The aim here is to find the strain along [010] under uniaxial stress at which ZrHf3O8 (Pmm2) has a band gap of 4.379 eV to within 0.008 eV. We address this with optB88-vdW in CP2K. Structural relaxation was carried out separately, with PBE, ahead of these calculations. Runs are available at 0, +1, +2 and +3 % and at no other settings.

Beginning at 0 %, we find 4.536 eV. Because the first run was already at a limit of the range and came out too high, the remaining choices all fall on one side. +1 % was next in line and produced 4.489 eV. Following a straight line through the two most recent runs, we expect the target around +3.3 %. At +3 %, the nearest available setting, we obtain 4.376 eV. This is within the tolerance of the target value, so the search ends here after three runs.